### Finding the biaxial strain in the (001) plane at which AlCl3 (C2/m) reaches a target density

The question is at which biaxial strain in the (001) plane the density of AlCl3 (C2/m) reaches 2.41 g/cm³, within 0.01 g/cm³. We answer it with PBE+D3(BJ) calculations in VASP 6.6.1. Any run has to use one of -0.75, 0, +0.75 and +1.5 %. Settings in between are not available.

Run one, at 0 %: 2.47 g/cm³.

The value so far is too high. Since stretching a crystal usually lowers its density, the next setting to try is +0.75 %, and it gives 2.44 g/cm³.

The linear estimate from the last two runs is about +1.50 %. The nearest setting we can use is +1.5 %: 2.41 g/cm³.

The result matches 2.41 g/cm³ within the tolerance, which ends the search after three runs.